Question: at which biaxial strain in the (001) plane does the density of TiVO4 (I4_1md) reach 4.257 g/cm³, within 0.007 g/cm³? Calculations with MACE-MPA-0 in MACE are used to answer it. Runs are available only at 0, +0.75, +1.5 and +2.25 %.

A first calculation at 0 % returns 4.278 g/cm³. The value so far is too high. Since stretching a crystal usually lowers its density, the next run moves to +1.5 %, which gives 4.203 g/cm³. Drawing a straight line through the last two results puts the target near +0.42 %. At +0.75 %, the nearest setting available, the result is 4.244 g/cm³. For the neighbouring settings 0 % and +0.75 %, the results sit on either side of 4.257 g/cm³, but neither lies within tolerance. The search closes here without a match. Nearest is +0.75 % at 4.244 g/cm³, and linear interpolation suggests about +0.46 %.